The target is a refractive index of 2.159, within 0.030, among 13 crystals of space group P2/m. We evaluate the candidates singly with PBE+D3(BJ) in VASP. The table below lists the minimum direct gap of every candidate from earlier calculations.

```
candidate	minimum direct gap (eV)
AgSbBr4	1.40
MgZnI4	2.38
SnPb3I8	2.00
Mg2Br3Cl	4.61
MgZnH4O4	3.21
ZnCdCl4	3.70
ScAgBr4	1.35
CaZnCl4	3.80
MgZnBr4	3.40
CaMgCl4	4.98
MgCdCl4	3.85
ScAgCl4	1.77
SnPbI4	1.88
```

Earlier work on crystals of space group P2/m shows the refractive index mostly falling as the minimum direct gap rises, so candidates with a larger minimum direct gap are expected to have a lower refractive index. For ScAgCl4, the first candidate, we obtain a refractive index of 1.939. The result falls short of the target. We therefore pick ScAgBr4, whose minimum direct gap is smaller at 1.35 eV, and obtain 2.138. This crystal meets 2.159, and the search concludes.